This search goes through 10 crystals that contain sodium one at a time, calculating the band gap with G0W0@PBE in VASP, until one reaches 3.0 eV within 0.1 eV. These runs used structures relaxed previously with PBEsol.

Below, for each candidate, is its mean atomic mass, which is known beforehand.

```
candidate            mean atomic mass (u)
NaLi5Bi2 (P3m1)                     59.46
NaS (P6_3/mmc)                      27.52
Na3Cu5O4 (Cm)                       37.56
NaHF2 (I4/mcm)                      15.50
NaSbS2 (R-3m)                       52.22
Na3SbSe4 (I-43m)                    63.33
NaLiSe2 (P6_3/mmc)                  46.97
K2NaP (P6_3mc)                      33.04
Na2TaNbO6 (R3)                      41.58
Na2O (antifluorite)                 20.66
```

Previous results suggest that, for crystals that contain sodium, the band gap is mostly smaller where the mean atomic mass is higher. Candidates are picked with this in mind.

1. The first candidate is NaLi5Bi2, and its band gap comes out as 1.0 eV.
2. As the result is below the target, the next candidate should have a lower mean atomic mass. NaLiSe2, at 46.97 u, comes out at 1.3 eV.
3. That is too low, so a crystal with a lower mean atomic mass is next: Na3Cu5O4, whose mean atomic mass is 37.56 u. It gives 1.9 eV.
4. On a straight line through the last two results, the target would lie at a mean atomic mass of roughly 20.31 u. Among the remaining candidates Na2O comes closest, with 20.66 u. It gives 3.7 eV.
5. A straight line through the last two results puts the target at a mean atomic mass of about 27.23 u. Of those left, NaS (27.52 u) is nearest, and it gives 3.0 eV.

That matches the target of 3.0 eV. Search closed after five runs.